Goal: find the share of Pt replaced by Co at which FeNi2Pt (Pm) has a net spin moment per atom of 1.413 μB within 0.010 μB, using r2SCAN calculations in VASP. Sampling is restricted to 0, 33.3, 66.7 and 100 %, with nothing in between.

The search begins at 100 %, with a result of 1.506 μB. Starting from an extreme setting gave a value that was too high. That leaves settings on one side only, and 66.7 % comes next, with a result of 1.410 μB. This falls within the tolerance, so the search for 1.413 μB ends with two runs.